Locating a target pressure for NaCl (rock salt) by scanning the biaxial strain in the plane normal to [001]

We determine the biaxial strain in the plane normal to [001] at which the pressure of NaCl (rock salt) reaches -0.48 GPa within 0.06 GPa, using PBE calculations in the unnamed code. The accessible settings are limited to -3, -2.5, -1, -0.5, +0.5, +1, +1.5, +2.5 and +3 %.

Starting from +3 %, the result is -0.85 GPa. Physical reasoning sets the next step: stretching a crystal lowers the pressure in it. As the value is too low, the search continues at +2.5 % and obtains -0.74 GPa. From a straight line through the two latest results, the target lies near +1.32 %. We use +1.5 %, the closest setting, and obtain -0.47 GPa. The result agrees with the target of -0.48 GPa within the tolerance, and the search is complete.